This section describes a search for the share of C replaced by N that brings the maximum gap near the Fermi level of SiC (zinc blende) to 1.13 eV, within 0.03 eV. All runs use r2SCAN in VASP. The geometries were taken from an earlier relaxation carried out with PBE. Runs can be carried out at 0, 3.7, 6.25 and 12.5 % only.

An initial calculation at 3.7 % yields 1.72 eV.

This is too high. Since a single run does not show in which direction to move, a second run is made at 6.25 %, giving 1.54 eV.

The straight line through the two latest results crosses the target at about 12.1 %. Accordingly, the next run is made at 12.5 %, the closest available setting. It gives 1.15 eV.

The result matches the target within the tolerance, and the workflow stops after three runs.